The task here is to pick out, from 9 crystals that contain zinc, one with a shear modulus of 103.53 GPa to within 0.50 GPa. The shear modulus is calculated one crystal after another, using PET-OMat-S+D3(BJ) in UPET 0.3.1. Here is the volume per atom for each candidate, taken from earlier calculations.

```
candidate         structure  volume per atom (Å³)
ZnCd8Hg3Se10S2           P1                  27.8
Zn2TeSe                 R3m                  25.4
ZnCdCu4Si2Se8            Pm                  21.5
Zn3HgS4                P3m1                  20.9
ZnCd3SeS3               R3m                  24.5
Zn2PBr                 P3m1                  23.4
Zn4BeCdHg2Te4Se4       Fmm2                  26.7
Zn2Hg2TeSe2S           P3m1                  26.3
Mg3ZnO4                R-3m                   9.5
```

Past results on crystals that contain zinc point one way. A larger volume per atom usually comes with a lower shear modulus, and that helps decide what to try.

The first run is for ZnCd8Hg3Se10S2: 14.52 GPa.

That's too low, so next is a crystal with a smaller volume per atom: Zn3HgS4, at 20.9 Å³. It gives 27.28 GPa.

The result is below the target, so the next candidate should have a smaller volume per atom. Mg3ZnO4 has 9.5 Å³ and comes out at 103.36 GPa.

That is the one. Finished after three runs.